## A screen of crystals of space group I4_1md by shear modulus

Among 11 crystals of space group I4_1md, we look for one with a shear modulus of 35 GPa, within 3 GPa, calculating each candidate separately with PET-MAD-S 1.6 in UPET. For each candidate, the volume per atom is already available from earlier calculations.

```
candidate  volume per atom (Å³)
TaGe                     17.678
Ga2TeSe2                 28.982
NaLuSeS                  22.405
NbP                      15.981
In2TeS2                  31.763
NbS                      15.727
TaAs                     17.325
NbAs                     17.556
LuAgSeS                  22.161
TaSi                     16.856
Ga2TeS2                  25.871
```

For crystals of space group I4_1md, earlier results suggest that the volume per atom and the shear modulus tend to move in opposite directions. Candidates with a larger volume per atom are therefore expected to have a lower shear modulus.

1. The first candidate is TaGe, and its shear modulus comes out as 113 GPa.
2. Too high. A larger volume per atom should help, so Ga2TeSe2 (28.982 Å³) comes next and yields 19 GPa.
3. A linear estimate from the last two results places the target near a volume per atom of 27.058 Å³. The closest remaining candidate is Ga2TeS2 (25.871 Å³), which yields 23 GPa.
4. Too low. A smaller volume per atom should help, so NaLuSeS (22.405 Å³) comes next and yields 39 GPa.

The search ends here without a match. From the results so far and the rule that guided the search, the wanted crystal should have a volume per atom between 22.405 Å³ and 25.871 Å³, but none of the untried candidates falls in that range. The closest result came from NaLuSeS, at 39 GPa.